My target is a Debye temperature of 202.42 K for Ge (diamond), with a tolerance of 4.00 K. I vary the share of Ge replaced by Sn and calculate each setting with PBEsol in VASP. For this question I am limited to the settings 0, 37.5, 50, 87.5 and 100 %, and I cannot place runs between them.

I started at 50 %, which gives 255.17 K. That is too high, but from one run I cannot yet say which way the setting should change. A second run at 0 % gives 351.16 K. From a straight line through the two most recent points, the target should be near 77 %. Running at 87.5 %, the closest available setting, gives 209.10 K. The change was in the right direction but too small. At 100 %, further along, the result is 199.76 K. That is close enough to the target of 202.42 K, and the search ends here. From interpolation between the runs, I put the exact point for 202.42 K at about 96.4 %.